Tuning the density of CoPdSi2 (P2_1) by biaxial strain in the (001) plane

Calculations with PBE in VASP are used to find the biaxial strain in the (001) plane at which CoPdSi2 (P2_1) attains a density of 7.330 g/cm³, to within 0.007 g/cm³. Calculations are available only at the settings -1.6, -0.8, 0, +0.8 and +1.6 %.

The opening run is made at -1.6 % and gives 7.374 g/cm³.

The value obtained so far is too high. Since stretching a crystal usually lowers its density, the next run uses 0 %, which gives 7.309 g/cm³.

A linear estimate from the last two results places the target near -0.52 %. The closest setting available, -0.8 %, yields 7.346 g/cm³.

No setting in the available range achieves the target of 7.330 g/cm³ within the tolerance. The results for -0.8 % and 0 %, which are neighbours, lie on either side of it. The nearer of the two is -0.8 %, at 7.346 g/cm³, and a straight line through both results crosses the target at approximately -0.45 %.